Here we search for the biaxial strain in the (001) plane that gives Mg3CdO4 (Pm-3m) a density of 4.811 g/cm³, to within 0.010 g/cm³. The calculations are done with PET-OMAD-S, using UPET 0.3.1. Only the following settings are open to us for calculations: -2, -1, 0, +1 and +2 %. Any answer must come from one of these.

Our first calculation is at 0 %, and the result is 4.873 g/cm³. Let us use what we know from physics. The current value is too high, and stretching a crystal usually lowers its density. That points us toward +2 %, and the calculation gives 4.757 g/cm³. If we draw a straight line through the last two results, it meets the target at roughly +1.1 %. We take the closest available setting, +1 %, and get 4.816 g/cm³. We have reached 4.811 g/cm³ within the tolerance, and the search ends here.